Crystals that contain fluorine screened by bulk modulus

Which of 10 crystals that contain fluorine has a bulk modulus of 21 GPa, within 2 GPa? Candidates are calculated one by one with PBE in VASP 6.6.1. The volume per atom of every candidate is known from earlier calculations and listed below.

```
candidate    structure  volume per atom (Å³)
RbF        zinc blende                  31.1
Cs2KGaF6         Fm-3m                  19.2
LaLuF6            P2/m                  15.9
HfNF               P-1                  13.8
CsAgF2          P4/mmm                  22.5
KAgGeF6          F-43m                  17.5
BaNaGaF6          P312                  16.8
Cs2CdHgF6        Fm-3m                  19.7
GaH2F           P4/mmm                  11.8
RbF           P6_3/mmc                  28.5
```

In earlier results on crystals that contain fluorine, volumes per atom and bulk moduli mostly move in opposite directions: a larger volume per atom, a lower bulk modulus. That guides the choice. A first run on LaLuF6 returns a bulk modulus of 74 GPa. The last result is above the target, so the search moves to a larger volume per atom. RbF (P6_3/mmc), with 28.5 Å³, gives 20 GPa. This is the crystal that was looked for.